The question here is at which pressure the volume per atom of SrF2 (fluorite) reaches 13.50 Å³, within 0.09 Å³. We answer it with PET-OMAD-S calculations in UPET. The available settings are limited to 0, 5, 10, 15 and 20 GPa.

Our first try is at 0 GPa, which gives 15.90 Å³. Our current value is too high, and pressure lowers the volume per atom. The search therefore moves to 10 GPa, which gives 14.27 Å³. A linear estimate from the last two runs points to about 14.7 GPa. The nearest setting we can use is 15 GPa, and it gives 13.72 Å³. The change helped but fell short, so we continue in the same direction to 20 GPa, which yields 13.26 Å³. The target of 13.50 Å³ sits between the results for 15 GPa and 20 GPa, two neighbouring settings, but neither comes within the tolerance. The search therefore ends with no setting found. The closer result belongs to 15 GPa at 13.72 Å³, and a straight line between the two gives about 17.4 GPa as the point where the target would be met.

For reference, here are all of these runs again, in the order they were carried out.

| pressure (GPa) | volume per atom (Å³) |
|---|---|
| 0 | 15.90 |
| 10 | 14.27 |
| 15 | 13.72 |
| 20 | 13.26 |